I looked for a crystal among 15 crystals of space group P2_1/c with a minimum direct gap of 3.08 eV, give or take 0.20 eV. Each candidate was calculated in turn with PBEsol in VASP.

This table gives the mean atomic mass of each candidate, known before the search.

| candidate | mean atomic mass (u) |
|---|---|
| K2TiCl6 | 37.64 |
| Na3InF6 | 29.78 |
| LaScAl2O6 | 33.38 |
| SrTiGeO5 | 36.01 |
| Sr2CaWO6 | 49.52 |
| NaAuCl4 | 60.29 |
| NiHgO2 | 72.82 |
| LaCuS2 | 66.64 |
| SrBiO3 | 68.92 |
| HgPtO2 | 106.92 |
| La2ZrPbO6 | 67.22 |
| HfZn2SiO6 | 43.33 |
| BaLa2ZrO6 | 60.24 |
| RbHSO4 | 26.08 |
| KSb | 80.43 |

Among crystals of space group P2_1/c, a higher mean atomic mass has mostly gone with a smaller minimum direct gap in earlier results, so I let that guide which candidate to try.

The first candidate is BaLa2ZrO6, and its minimum direct gap comes out as 2.38 eV. That is too low, so next is a crystal with a lower mean atomic mass: Sr2CaWO6, with 49.52 u. It gives 3.18 eV. That is close enough to 3.08 eV, so the search ends with this crystal.